Selecting from crystals of space group P1 by target volume per atom

This brief searches 11 crystals of space group P1 for a volume per atom of 22.269 Å³ within 0.500 Å³. Candidates are calculated one by one with LDA in SIESTA 5.4.2. Known values of mean atomic mass for all candidates are as follows.

| candidate | mean atomic mass (u) |
|---|---|
| YSc2InN4 | 43.71 |
| YSc2GaN4 | 38.07 |
| YSc2AlN4 | 32.73 |
| Ga6As3PN2 | 58.51 |
| Al3Ga4As7 | 63.16 |
| Sc2TaNbO8 | 40.98 |
| Mg4Si2GeSnN8 | 28.55 |
| Mg2Zn2Br3Cl5 | 49.69 |
| GaIn2Se3 | 89.38 |
| TaNbMo2As8 | 88.76 |
| Si2Ge3SnN8 | 36.06 |

Among crystals of space group P1, a higher mean atomic mass has mostly gone with a larger volume per atom in earlier results. The choice follows this.

1. A first calculation, for Sc2TaNbO8, gives 10.418 Å³.
2. The last result is too low, so a crystal with a higher mean atomic mass comes next: GaIn2Se3, at 89.38 u. It gives 26.709 Å³.
3. The last result is too high, so a crystal with a lower mean atomic mass comes next: Al3Ga4As7, at 63.16 u. It gives 22.545 Å³.

This crystal is the one sought, and the search ends.